Biaxial strain in the (100) plane and the effective electron mass of MgWO4 (P2/c)

In this example, runs with PBEsol in VASP 6.6.1 are made at different settings of biaxial strain in the (100) plane until the effective electron mass of MgWO4 (P2/c) lies within 0.008 mₑ of 2.378 mₑ. The admissible settings are -0.8, 0, +0.8 and +1.6 %, and no values between them are computed.

Starting at 0 %, the calculation gives 2.266 mₑ.
The value is too low. To learn which way it moves, a second run is made at +1.6 %, and the result is 2.380 mₑ.
This is within the tolerance, so the search ends.